### Biaxial strain in the (11-20) plane needed for a target density in Al2GaN3 (P3m1)

At which biaxial strain in the (11-20) plane does Al2GaN3 (P3m1) have a density of 4.04 g/cm³, within 0.01 g/cm³? To be answered by PET-OMat-S calculations in UPET 0.3.1. Runs are available only at -1, 0, +1 and +2 %.

Start at 0 %. Result: 4.16 g/cm³. Because stretching a crystal usually lowers its density, a value that is too high calls for a step toward +2 %. Run at +2 %: 4.04 g/cm³. The result is close enough to 4.04 g/cm³. Search ends.